Among 13 crystals that contain titanium, I looked for a bulk modulus of 245.7 GPa to within 5.0 GPa, calculating one candidate at a time with PET-OMat-S in UPET.

Before choosing, it helps to look at the mean nearest-neighbour distance of the candidates, which earlier calculations have already supplied. The table below gathers them.

| candidate | structure | mean nearest-neighbour distance (Å) |
|---|---|---|
| Ti2MoSiC2 | P-6m2 | 2.211 |
| Ti3NbAl6Ni2 | P2/m | 2.580 |
| HfTiSi4 | P2/c | 2.569 |
| TiPdSi2 | Pmn2_1 | 2.556 |
| TiNi6Ir2Si3 | Pm | 2.376 |
| HfTiNbN3 | P3m1 | 2.185 |
| Ti2CrN3 | I4/mmm | 2.066 |
| TiAlCoCu | P4mm | 2.521 |
| TiWCN | R3m | 2.136 |
| Hf3Ti2WN6 | Pm | 2.161 |
| Ti3Mo2C2N3 | R3m | 2.127 |
| Ti3Pt3SiGe2 | P3m1 | 2.561 |
| Ti4BS2N | P-3m1 | 2.265 |

To pick the next candidate, I leaned on a pattern seen in earlier results for crystals that contain titanium: where the mean nearest-neighbour distance is larger, the bulk modulus is mostly lower.

First up is Ti3Pt3SiGe2, with a bulk modulus of 158.9 GPa. The value is too low, so the next candidate has a smaller mean nearest-neighbour distance: Ti4BS2N, at 2.265 Å, giving 162.0 GPa. Since the value is too low, I chose Ti2CrN3, with a mean nearest-neighbour distance of 2.066 Å, which is smaller. The result is 244.0 GPa. With this, the search is over: this crystal is the one I was after.